The task was to find the biaxial strain in the (100) plane at which the mean nearest-neighbour distance of TiO2 (P4_2/mnm) reached 1.975 Å, within 0.003 Å. This was answered with calculations using PBE in VASP. Runs could be carried out only at -3, -1.5, 0, +1.5 and +3 %.

Starting at -1.5 %, the calculation returned 1.948 Å. The value at that point was too low. Since stretching a crystal usually moves its atoms apart, the next run used 0 %, which gave 1.960 Å. The last two runs, joined by a straight line, pointed to about +1.9 %. The next run was therefore made at +1.5 %, the nearest available setting, and gave 1.974 Å. That result was close enough to 1.975 Å, so the search stopped after three runs.